Here 11 crystals of space group R-3 are searched for a minimum direct gap of 2.698 eV, within 0.100 eV. PBEsol runs in VASP 6.6.1 take them one after another. Below, the formation energy of each candidate, taken from earlier calculations.

| candidate | formation energy (eV/atom) |
|---|---|
| NaNbO3 | -2.606 |
| Ba2SrWO6 | -2.852 |
| Li16Ta2P8O | -0.821 |
| La2ScAlO6 | -3.529 |
| BiSbO3 | -1.279 |
| CaMgC2O6 | -2.257 |
| ZrWH2O6 | -2.010 |
| LaZn2SbO6 | -2.049 |
| TlAgGe2O6 | -1.116 |
| CaMgGe2O6 | -2.321 |
| CaMgSi2O6 | -2.909 |

The choice rests on earlier results for crystals of space group R-3. There, the minimum direct gap is mostly smaller where the formation energy is higher.

To begin, ZrWH2O6 was calculated. It gives 2.474 eV. Below target, so LaZn2SbO6 is chosen for its lower formation energy of -2.049 eV/atom. It yields 2.764 eV. With this result, the crystal sought is identified.